Data for Co2Ni2Si3Ge (Pm): density against biaxial strain in the (001) plane

For Co2Ni2Si3Ge (Pm), the biaxial strain in the (001) plane is to be found at which the density equals 6.62 g/cm³ to within 0.01 g/cm³. The question is answered by calculations with PBE, using GPAW 26.7.0. No settings other than -1.5, -1, -0.5 and 0 % were considered in the calculations.

The search is started at 0 %, where 6.55 g/cm³ is obtained. The next run used −1 %, which gave 6.62 g/cm³. This setting was chosen on the side indicated by physics, since stretching a crystal usually lowers its density and the preceding value was too low. This value lies within the tolerance, so the search was concluded after two runs.